We have 9 crystals that contain sulfur and want one whose shear modulus is 10 GPa, give or take 1 GPa. The shear modulus is calculated with UPET at the PET-MAD-S 1.6+D3(BJ) level, one crystal at a time.

From earlier calculations we already know the formation energy of each candidate:

<table>
<tr><th>candidate</th><th>formation energy (eV/atom)</th></tr>
<tr><td>Hg4Se3S (P-1)</td><td>-0.247</td></tr>
<tr><td>Cd4HgS5 (Imm2)</td><td>-0.736</td></tr>
<tr><td>Mg2Ag4Ge2Te7S (P1)</td><td>-0.342</td></tr>
<tr><td>Ga6Te4SeS (Cm)</td><td>-0.518</td></tr>
<tr><td>Sn3Se2S4 (C2/m)</td><td>-0.539</td></tr>
<tr><td>Ga3Te2S (C2/m)</td><td>-0.533</td></tr>
<tr><td>HfS2 (CdI2 type)</td><td>-1.902</td></tr>
<tr><td>In6Te2SeS3 (Cm)</td><td>-0.613</td></tr>
<tr><td>Bi3SbTe3Se2S (Cm)</td><td>-0.297</td></tr>
</table>

In earlier results for crystals that contain sulfur, the formation energy and the shear modulus mostly move in opposite directions, with a higher formation energy going with a lower shear modulus. This tells us which candidate to pick. The search starts with Ga3Te2S, for which we obtain 15 GPa. Since the value is too high, we look for a higher formation energy. Hg4Se3S has -0.247 eV/atom, and its result is 10 GPa. The result is near enough to 10 GPa, and this crystal is the one we wanted.